**Selecting from films with (11-20) faces that contain oxygen by surface energy**

We have 11 films with (11-20) faces that contain oxygen and want one with a surface energy of 2.065 J/m², give or take 0.050 J/m². The surface energy is calculated with LDA, using Quantum ESPRESSO, for one crystal at a time. Before starting, it helps to look at what is already known. The mean nearest-neighbour distance of each candidate has been calculated before and is given below.

<table>
<tr><th>candidate</th><th>crystal structure</th><th>film</th><th>mean nearest-neighbour distance (Å)</th></tr>
<tr><td>AlGaO3(11-20)</td><td>R3c</td><td>9.7 Å</td><td>1.843</td></tr>
<tr><td>RbScO2(11-20)</td><td>R-3m</td><td>8.0 Å</td><td>2.205</td></tr>
<tr><td>GaAgO2(11-20)</td><td>P3m1</td><td>6.2 Å</td><td>1.915</td></tr>
<tr><td>CoPdO2(11-20)</td><td>R-3m</td><td>5.6 Å</td><td>1.852</td></tr>
<tr><td>InGaZnO4(11-20)</td><td>R3m</td><td>4.9 Å</td><td>1.916</td></tr>
<tr><td>LiGaO2(11-20)</td><td>R-3m</td><td>8.7 Å</td><td>1.920</td></tr>
<tr><td>CaHfO2F2(11-20)</td><td>R3m</td><td>3.7 Å</td><td>2.035</td></tr>
<tr><td>YCoO3(11-20)</td><td>R-3c</td><td>10.6 Å</td><td>1.920</td></tr>
<tr><td>ScAlO3(11-20)</td><td>R3c</td><td>10.1 Å</td><td>1.884</td></tr>
<tr><td>Al2CO(11-20)</td><td>P-6m2</td><td>6.9 Å</td><td>1.910</td></tr>
<tr><td>LiTaO3(11-20)</td><td>R3c</td><td>5.1 Å</td><td>1.852</td></tr>
</table>

Earlier results for films with (11-20) faces that contain oxygen show that those with a larger mean nearest-neighbour distance mostly have a lower surface energy. We use this to guide the choice.

1. The first candidate is RbScO2(11-20), and its surface energy comes out as 1.094 J/m².
2. Too low. We therefore choose CaHfO2F2(11-20), with a smaller mean nearest-neighbour distance of 2.035 Å, and obtain 0.761 J/m².
3. The result for CaHfO2F2(11-20) moved away from the target, against the rule of thumb. So mean nearest-neighbour distance is not all that counts, and we carry on with the search. We fell short, so next comes CoPdO2(11-20), whose mean nearest-neighbour distance of 1.852 Å is smaller. Its result is 2.049 J/m².

So this crystal fits the target within the tolerance, and we stop here.